Among 11 films with (100) faces, which one has an ionisation energy of 8.187 eV? The tolerance is 0.200 eV. Candidates are calculated one after another with PBE in Quantum ESPRESSO.

The mean nearest-neighbour distance of each candidate is known from earlier calculations. The values are listed below.

```
candidate	crystal structure	film	mean nearest-neighbour distance (Å)
SnSiO4(100)	Pmn2_1	6.0 Å	1.779
Sr2TiSnO6(100)	I4/m	5.7 Å	2.022
Sc5AlN6(100)	C2/m	6.7 Å	2.143
MgNiF4(100)	Cmmm	9.9 Å	1.979
HfSnO4(100)	P-42_1m	9.7 Å	2.029
SrBiBrO2(100)	Cmcm	8.8 Å	2.438
SrAgSeF(100)	P4/nmm	6.3 Å	2.525
GeO2(100)	rutile	15.6 Å	1.882
ZrGeO4(100)	I-4m2	5.8 Å	1.878
SiO2(100)	P4_12_12	7.6 Å	1.628
In5Sb2As3(100)	Imm2	9.0 Å	2.703
```

Within films with (100) faces, the mean nearest-neighbour distances and ionisation energies from earlier results mostly move in opposite directions. A larger mean nearest-neighbour distance thus points to a lower ionisation energy. This guides which candidate is tried next.

The first candidate is ZrGeO4(100). Its ionisation energy comes out as 6.354 eV. The target is higher than this result. A candidate with a smaller mean nearest-neighbour distance is therefore chosen. SiO2(100), at 1.628 Å, gives 7.994 eV. This is the crystal that was looked for. No further candidates need to be checked.